### Adjusting the mean nearest-neighbour distance of ZrB2 (P6/mmm) by pressure

For ZrB2 (P6/mmm), the task is to locate the pressure that gives a mean nearest-neighbour distance of 2.0405 Å, with a tolerance of 0.0010 Å. The runs are done with LDA in SIESTA. Runs exist for 0, 2.5, 5, 7.5 and 10 GPa and for no other settings, so the question has to be answered on this grid.

We start at 0 GPa and obtain 2.0461 Å. As pressure usually brings the atoms closer together, and the present value is too high, the search moves towards 5 GPa. With this setting we obtain 2.0339 Å. The linear estimate from the last two runs is about 2.3 GPa. The nearest available setting is 2.5 GPa, and there the value is 2.0399 Å. This result is close enough to the target of 2.0405 Å, and the search stops after three runs.

The runs described above are listed in the next table in the order in which they were made.

| pressure (GPa) | mean nearest-neighbour distance (Å) |
|---|---|
| 0 | 2.0461 |
| 5 | 2.0339 |
| 2.5 | 2.0399 |